The aim is an in-plane stress of -7.738 GPa (tolerance 0.700 GPa) for LiNbO2 (P6_3/mmc), to be reached by adjusting the biaxial strain in the (10-10) plane. All runs are carried out with VASP at the SOGGA level. No settings other than -2, -1, +1 and +2 % are available for runs.

Starting at +2 %, the calculation yields 6.769 GPa.

A value that is too high has been obtained up to this point. Given that more stretching needs more tensile stress, the next run is made at +1 %. The result is 3.554 GPa.

A linear estimate from the last two results places the target near -2.5 %. The closest setting available is -2 %, which yields -8.211 GPa.

The target of -7.738 GPa is thus reached within the tolerance, and the search ends here.